Which strain along [001] under uniaxial stress gives WMo3N4 (C2/m) a mean nearest-neighbour distance of 2.1617 Å? A deviation of up to 0.0005 Å is accepted. The mean nearest-neighbour distance is calculated with PBEsol in VASP 6.6.1. The available settings are -2, -1, 0, +1 and +2 %. No others can be computed.

We start at 0 % and get 2.1582 Å.
Current value: too low. Because stretching a crystal usually moves its atoms apart, we move to +2 %. Result: 2.1615 Å.
That is within the tolerance, so no further run is needed. Total: two runs.